Which biaxial strain in the (001) plane brings the density of Sr2MnO3 (C2/c) to 4.893 g/cm³, within 0.010 g/cm³? Rigid-ion Morse calculations in LAMMPS 22 Jul 2025 give the answer. The only available settings are -2, -1, 0, +1 and +2 %.

First run at 0 %: 4.803 g/cm³. Stretching a crystal usually lowers its density. With the current value too low, the next setting is -2 %, which yields 4.894 g/cm³. This meets the target of 4.893 g/cm³ within tolerance, and no further runs are needed. Exactly 4.893 g/cm³ would lie at about -1.98 %, interpolated between runs.